# Finding the biaxial strain in the (001) plane that gives BaSrTi2O6 (Cm) a chosen strain normal to the plane

For BaSrTi2O6 (Cm), we look for the biaxial strain in the (001) plane that gives a strain normal to the plane of 1.327 % (within 0.200 %). Calculations with PBEsol in the unnamed plane-wave code will tell us. Runs are possible at -2, -1, +1 and +2 %, and at no other setting.

The first run is at +1 %. It gives -0.974 %. We are too low at the moment. Recall that a crystal that is stretched in a plane usually gets thinner across it. This points us to -2 %, which gives 2.810 %. From a straight line through the last two results, we expect the target near -0.8 %. The nearest setting on offer is -1 %. There we get 1.365 %. That meets the tolerance. No further runs are needed.

Here is the full list of runs. The order is the order of calculation.

| strain (%) | normal strain (%) |
|---|---|
| 1 | -0.974 |
| -2 | 2.810 |
| -1 | 1.365 |